Among 16 crystals that contain indium, one is sought whose maximum zone-centre phonon frequency without LO shift is 754 cm⁻¹, within 20 cm⁻¹. Each candidate is calculated in turn, using SevenNet-0+D3(BJ) in SevenNet 0.13.0.

For each candidate, the known mean atomic mass is listed below.

| candidate | structure | mean atomic mass (u) |
|---|---|---|
| La2AlInO6 | R-3 | 52 |
| GaIn3Se2S2 | Pm | 80 |
| In3BiO6 | R3 | 65 |
| In2Pb2O5 | Ima2 | 80 |
| GaInSb2 | P-4m2 | 107 |
| InTe | P6_3/mmc | 121 |
| Ga6In2Se5S3 | P3m1 | 71 |
| In5BP2N4 | P3m1 | 59 |
| In2TeSe | P3m1 | 109 |
| In4Se3S | P3m1 | 91 |
| Ga7InSe7S | P3m1 | 74 |
| Ti3InN | Pm-3m | 54 |
| Ga5InTe6 | Cm | 102 |
| Ga2In2SeS3 | Cm | 68 |
| LiInBr4 | Cmmm | 74 |
| ZnIn2Se2S2 | Cmm2 | 74 |

The choice is guided by earlier results. For crystals that contain indium, those with a higher mean atomic mass mostly show a lower maximum zone-centre phonon frequency without LO shift.

The first calculation is for InTe. Its maximum zone-centre phonon frequency without LO shift is 206 cm⁻¹. This falls short of the target. The next crystal, In5BP2N4, has a lower mean atomic mass of 59 u. Its result is 764 cm⁻¹. The value is close enough to 754 cm⁻¹. This crystal is therefore the answer.